**Finding the biaxial strain in its plane at which CoC2S2N2 (single layer) reaches a set work function**

Using PBE in GPAW 26.7.0, I search for the biaxial strain in its plane that gives CoC2S2N2 (single layer) a work function of 4.57 eV, with a tolerance of 0.01 eV. Before these calculations, I relaxed the crystal structures with LDA. Runs are possible at 0, +1, +2 and +3 %, and at no settings outside this list.

At 0 %, the first calculation yields 4.43 eV.

Because the first run, at the end of the range, gave a value that was too low, I could only move in one direction. I chose +2 % and obtained 4.57 eV.

With that, the target is met and no further runs are needed.